We look among 13 crystals that contain silicon for a mean nearest-neighbour distance of 2.281 Å within 0.030 Å, calculating one candidate after another with PET-OMAD-S in UPET. The table gives the known mean atomic mass for every candidate.

```json
[
  {"candidate": "SiGe3O8", "structure": "C2/m", "mean atomic mass (u)": 31.2},
  {"candidate": "Si3GeC2", "structure": "Cmc2_1", "mean atomic mass (u)": 30.2},
  {"candidate": "Si3Ge", "structure": "P3m1", "mean atomic mass (u)": 39.2},
  {"candidate": "Hf3Ti2SiC6", "structure": "P31m", "mean atomic mass (u)": 60.9},
  {"candidate": "VSi2", "structure": "P6_222", "mean atomic mass (u)": 35.7},
  {"candidate": "CoPdSi2", "structure": "P2_1/m", "mean atomic mass (u)": 55.4},
  {"candidate": "VMo2Si2N5", "structure": "R3m", "mean atomic mass (u)": 36.9},
  {"candidate": "NbSi2", "structure": "Cmcm", "mean atomic mass (u)": 49.7},
  {"candidate": "Zr2SiGeTe8", "structure": "Pmmm", "mean atomic mass (u)": 108.7},
  {"candidate": "Si14GeC", "structure": "P-42m", "mean atomic mass (u)": 29.9},
  {"candidate": "Si2Se3S", "structure": "Fmm2", "mean atomic mass (u)": 54.2},
  {"candidate": "CaAu2SiS4", "structure": "I222", "mean atomic mass (u)": 73.8},
  {"candidate": "WMoSi2Ge2", "structure": "C2/m", "mean atomic mass (u)": 80.2}
]
```

Among crystals that contain silicon, a higher mean atomic mass has mostly gone with a larger mean nearest-neighbour distance in earlier results, and the choice follows this.

The first candidate is VMo2Si2N5, with a mean nearest-neighbour distance of 1.981 Å. Below the target, so a higher mean atomic mass is needed: CoPdSi2, at 55.4 u, gives 2.302 Å. This crystal is therefore the answer, found after two runs.